Candidate search for a specified mean nearest-neighbour distance among crystals that contain iron

Calculations with PBE in VASP were run on one candidate at a time to find which of 10 crystals that contain iron had a mean nearest-neighbour distance of 2.55 Å, within 0.02 Å.

The candidates and their known mean atomic mass were as follows.

| candidate | structure | mean atomic mass (u) |
|---|---|---|
| Fe4Si3Sn | R3 | 53.29 |
| Fe2CoPd | Pmmm | 69.26 |
| TaFeO4 | C2/m | 50.13 |
| FeCo2Ni | P-6m2 | 58.10 |
| Ba2FeMoO6 | Fm-3m | 52.24 |
| HfFe2SnSb | I4mm | 106.13 |
| MnFeNi4Pd2 | P-4m2 | 69.80 |
| Fe2NiPdB2 | Fmm2 | 49.74 |
| Fe3GeS4O | P-6m2 | 42.71 |
| BeFeNi2 | P4/mmm | 45.56 |

The choice was guided by earlier results for crystals that contain iron: in most of them, a higher mean atomic mass came with a larger mean nearest-neighbour distance.

1. The first calculation, for Fe2NiPdB2, gave 2.19 Å.
2. The value was too low. The search moved to a higher mean atomic mass with MnFeNi4Pd2 (69.80 u), which gave 2.59 Å.
3. The last two results, joined by a straight line, suggested a mean atomic mass of about 67.79 u. The next run was therefore for Fe2CoPd, at 69.26 u, and gave 2.54 Å.

With a result within the tolerance around the target of 2.55 Å, this crystal was taken as the match after three runs.